My aim was to find the strain along [1-100] under uniaxial stress for which the volume per atom of TiMoTe4 (P-6m2) comes to 26.194 Å³ with an accuracy of 0.020 Å³. I did this with rev-vdW-DF2 in VASP. Only -1, 0, +1 and +2 % could be used as settings in my runs.

My first run, at 0 %, gave 26.080 Å³.

The value so far was too low. Since stretching a crystal usually gives it more volume, I moved to +2 %, which gave 26.328 Å³.

Using the last two runs for a linear estimate, I expected the target at roughly +0.9 %. At +1 %, the closest setting I had, the result was 26.201 Å³.

The result is within the tolerance, which ended the search after three runs.